### Lattice parameter c of Al2AsP (R3m) as a function of share of Al replaced by Ga

A series of r2SCAN+rVV10 calculations with the unnamed plane-wave code was used to identify the share of Al replaced by Ga at which the lattice parameter c of Al2AsP (R3m) comes to 19.210 Å, within 0.005 Å. Calculations are available only at the following settings: 0, 25, 50, 75 and 100 %.

At 25 %, the calculation gives 19.237 Å. The result is too high. Because one run does not reveal the trend, a further calculation at 50 % was carried out, giving 19.213 Å. This lies within the tolerance of the target value, and the search therefore stops here.